For AlGaBN3 (Cm), I searched for the pressure that brings the lattice parameter a to 10.31 Å ± 0.02 Å. All runs used r2SCAN+D3(BJ) in VASP. I can only run calculations at the following settings: 0, 4, 8 and 16 GPa.

I started at 16 GPa and obtained 10.15 Å. So far the result is too low. It is known that pressure usually shortens the lattice parameters. On that basis I continued with 8 GPa, which gave 10.32 Å. The result lies within the tolerance of the target, so no further runs are needed. I estimate by interpolation that exactly 10.31 Å is reached at about 8.47 GPa.